At which pressure does the lattice parameter c of RuO2 (rutile) reach 3.118 Å, within 0.001 Å? This question is answered by calculations with PBE in VASP. The setup permits calculations at 0, 1.5, 3 and 6 GPa, and no other values can be chosen.

At 0 GPa, the calculation yields 3.121 Å. The value obtained so far is too high. Since pressure usually shortens the lattice parameters, the next run uses 1.5 GPa, which gives 3.118 Å. This agrees with the target of 3.118 Å within the tolerance, which concludes the search after two runs.